This section records a search for the biaxial strain in the (001) plane at which the band gap of SrTiO3 (cubic perovskite) equals 3.13 eV to within 0.01 eV. All runs used HSE06 in the unnamed code. I had relaxed the crystal structures with PBEsol before these calculations. I can only run the calculation at the following settings: 0, +1.5, +3 and +4.5 %.

A first calculation at 0 % gives 3.34 eV. My first run used a setting at one end of the range, and its value came out too high. That leaves only the settings on one side, so I ran +1.5 % next. It gives 3.26 eV. A straight line through the two latest runs points to about +3.9 %. The nearest available setting is +4.5 %, where I obtained 3.13 eV. I accepted this value, since it lies within the tolerance, and made no further runs.

All runs are collected in the following table in the order in which they were carried out.

```
strain (%)  band gap (eV)
0                    3.34
1.5                  3.26
4.5                  3.13
```